### Crystals of three elements: selection by band gap

The aim was to find which of 10 crystals of three elements had a band gap of 0.70 eV, within 0.07 eV. The band gap was calculated with LDA in Quantum ESPRESSO for one candidate at a time. Structural relaxation had been carried out separately, with PBEsol, prior to these calculations.

The table below gives the known mean atomic mass of each candidate.

<table>
<tr><th>candidate</th><th>mean atomic mass (u)</th></tr>
<tr><td>TaNbC2 (P3m1)</td><td>74.5</td></tr>
<tr><td>Al3SbP2 (Imm2)</td><td>44.1</td></tr>
<tr><td>SrCN2 (R-3m)</td><td>31.9</td></tr>
<tr><td>NbMoAs2 (Pmm2)</td><td>84.7</td></tr>
<tr><td>Al5As3P2 (I-4m2)</td><td>42.2</td></tr>
<tr><td>Nb6CoCu (Pm-3)</td><td>85.0</td></tr>
<tr><td>Cu3SbS3 (R3c)</td><td>58.4</td></tr>
<tr><td>FeNi2Pt (Pmm2)</td><td>92.1</td></tr>
<tr><td>NbAgP2 (R-3m)</td><td>65.7</td></tr>
<tr><td>K2PtCl6 (P4/mnc)</td><td>54.0</td></tr>
</table>

Earlier work on crystals of three elements had shown a general tendency for a higher mean atomic mass to accompany a smaller band gap, and the search followed this tendency.

1. The search began with Nb6CoCu, which gave a band gap of 0.00 eV.
2. Being too low, the result led to the choice of NbAgP2, a crystal with a lower mean atomic mass of 65.7 u, which yielded 0.00 eV.
3. The value lay below the target, so the search moved to a lower mean atomic mass. For K2PtCl6, with 54.0 u, the calculation gave 1.65 eV.
4. By a linear estimate from the two latest results, the target corresponds to a mean atomic mass of about 60.7 u. The closest remaining candidate, Cu3SbS3 at 58.4 u, yielded 0.68 eV.

This crystal satisfied the requirement of 0.70 eV, and the search closed after four runs.